For ZrC (rock salt), the share of C replaced by N is sought at which the longitudinal speed of sound equals 7.875 km/s to within 0.008 km/s. The calculations use PET-OMAD-S in UPET. Only the settings 0, 25, 50, 75 and 100 % are available for runs.

The first run, at 75 %, gives 7.616 km/s. The result falls short of the target. To find which way to go, a further run is made at 100 %, which gives 7.513 km/s.

Going the other way, to 25 %, gives 7.853 km/s. The change was in the right direction but too small. A run further on, at 0 %, gives 7.873 km/s. Since this is within the tolerance, the search is closed, having taken four runs in total.